Tuning the density of states near the Fermi level of AuSn (NiAs type) by thickness of a film with (10-10) faces

At which thickness of a film with (10-10) faces does the density of states near the Fermi level of AuSn (NiAs type) come to 0.45 states/eV per atom? The tolerance is 0.01 states/eV per atom. Runs are done with PBE in SIESTA 5.4.2. The available settings are 3.8, 7.6, 11.5 and 15.3 Å. No others can be run.

Run 1, at 11.5 Å: 0.55 states/eV per atom. The value lies above the target. A second run at 15.3 Å should show the direction. It gives 0.45 states/eV per atom. The target was 0.45 states/eV per atom. This result is within the tolerance. No further runs are needed.